For Ta6NbC7 (R-3m), the pressure is sought at which the mean nearest-neighbour distance equals 2.222 Å, with a tolerance of 0.001 Å. The values are obtained from calculations with MACE-MPA-0 in MACE. Only the settings 0, 3, 6, 9 and 12 GPa are accessible to calculation.

An initial calculation at 9 GPa yields 2.217 Å.

The result so far is too low. The relation that pressure usually brings the atoms closer together determines the side on which the search continues, and the calculation at 3 GPa yields 2.227 Å.

The last two runs, joined by a straight line, indicate the target at roughly 6.0 GPa. The closest setting that can be used is 6 GPa, where the result is 2.222 Å.

The value falls within the accepted tolerance, which brings the search to an end after three runs.